## Finding the strain along [100] under uniaxial stress at which W3MoS8 (Imm2) reaches a chosen mean nearest-neighbour distance

For W3MoS8 (Imm2), the question is what strain along [100] under uniaxial stress gives a mean nearest-neighbour distance of 2.397 Å, within 0.001 Å. Runs at different settings were calculated in VASP with PBE+D3(BJ). Calculations can only be carried out at the following settings: -4.5, -3, -1.5 and 0 %.

The search starts at -4.5 %, where the result is 2.383 Å. Because stretching a crystal usually moves its atoms apart, and the value at this point is too low, it makes sense to move to -1.5 %. This run gave 2.398 Å. With this value inside the tolerance, the search is finished. If the runs are interpolated, the setting for exactly 2.397 Å comes out as about -1.70 %.